The search looks for the biaxial strain in the (0001) plane that brings the maximum zone-centre phonon frequency without LO shift of B2SbP (R3m) to 727.72 cm⁻¹ within 0.90 cm⁻¹, using rev-vdW-DF2 calculations in CP2K. Runs are possible only at 0, +1, +2 and +3 %.

At +2 %, the first calculation gives 732.98 cm⁻¹. To find the direction from a result that is too high, a second run is made at +3 %, giving 727.61 cm⁻¹. This is within the tolerance, so the search ends. Interpolated setting for exactly 727.72 cm⁻¹: about +2.98 %.